The task: find the strain along [0001] under uniaxial stress at which BeO (wurtzite) has a phonon-limited electron mobility at 300 K across the stress of 436.2 cm²/(V s), within 4.0 cm²/(V s). We use PBEsol in Quantum ESPRESSO for each run. For the mobility, the bands were fitted to HSE06 in VASP, and the electron–phonon couplings come from a GGA in Quantum ESPRESSO. Pick from -3.6, -2.4, -1.2 and 0 %. Those are the only settings we can run.

We start at 0 %. The result is 454.2 cm²/(V s).

The first run sat at one end of the settings, and the value was too high. There is nowhere to go but the other way. So the next run uses −1.2 %, which gives 436.8 cm²/(V s). This is close enough to the target of 436.2 cm²/(V s), and we stop after two runs.